**Which of the crystals that contain indium has the wanted minimum direct gap**

Which of 13 crystals that contain indium has a minimum direct gap of 1.338 eV, within 0.100 eV? We answer this by calculating the minimum direct gap with HSEsol in the unnamed plane-wave code, one candidate after the other. All structures were first relaxed with PBE and then used as they were.

The table below lists the mean atomic mass of each candidate, which is already known.

| candidate | structure | mean atomic mass (u) |
|---|---|---|
| YScInN3 | P3m1 | 48.45 |
| ScAlIn2N4 | Cm | 44.70 |
| YSc2In2N5 | Immm | 47.85 |
| In4As3P | Cmm2 | 89.38 |
| Al3In2N5 | R-3m | 38.06 |
| Al2In2Sb3As | R3m | 90.48 |
| InPO3 | R32 | 38.76 |
| InBO3 | R-3c | 34.73 |
| YSc2In2N5 | R3m | 47.85 |
| Al3InN4 | P3m1 | 31.47 |
| GaInCu2O4 | P-3m1 | 46.95 |
| Al2Ga2InSb5 | R3m | 91.70 |
| GaIn2P3 | Cm | 65.38 |

The search is guided by a trend seen in earlier results for crystals that contain indium. Those with a higher mean atomic mass mostly have a smaller minimum direct gap.

The search begins with YSc2In2N5 (R3m), whose minimum direct gap is 2.844 eV. The result is above the target. We move to a crystal with a higher mean atomic mass, In4As3P at 89.38 u, and obtain 0.268 eV. The linear estimate from the last two results is a mean atomic mass of about 72.13 u. We take GaIn2P3, the nearest candidate left with 65.38 u, and obtain 1.358 eV. That settles it after three runs: this crystal is the one we were looking for.